Calculations with CHGNet 0.3.0 in the chgnet package are used to determine the pressure at which the change in volume per atom of Ga2AsP (R3m) equals −2.648 %, within a tolerance of 0.100 %. Calculations can be carried out only at the following settings: 0.5, 1, 1.5 and 2 GPa.

A first calculation is made at 0.5 GPa. The result is −0.876 %.
An initial value above the target, obtained at the limit of the range, left settings on only one side to try. Next was 1 GPa: −1.615 %.
From the last two runs, a linear estimate gives about 1.70 GPa. The next run is made at 1.5 GPa, the setting closest to it, with the result −2.336 %.
The last step went in the right direction but not far enough, so the next run is made further on, at 2 GPa. It gives −2.928 %.
The results for the neighbouring settings 1.5 GPa and 2 GPa enclose the target of −2.648 %, but both miss the tolerance. Of the two, 2 GPa is closer, at −2.928 %. A linear fit between them suggests that the target would be met at about 1.76 GPa.